Search over pressure for a target lattice parameter c of RuSn2 (I4/mcm)

A search was made for the pressure that brought the lattice parameter c of RuSn2 (I4/mcm) to 5.7777 Å, within 0.0100 Å, using calculations with PET-MAD-S 1.6 in UPET. The calculations were restricted to 0, 5, 10, 15 and 20 GPa, and no other settings were available.

The initial setting was 15 GPa, for which 5.5528 Å was obtained. The current value was too low, and because pressure usually shortens the lattice parameters, the search turned to the side this implied. At 10 GPa the result was 5.6123 Å.

A linear estimate from the last two runs placed the target near -3.9 GPa. The run was made at the closest available setting, 0 GPa, and gave 5.7841 Å. This met the target of 5.7777 Å within the tolerance, and no further runs were made.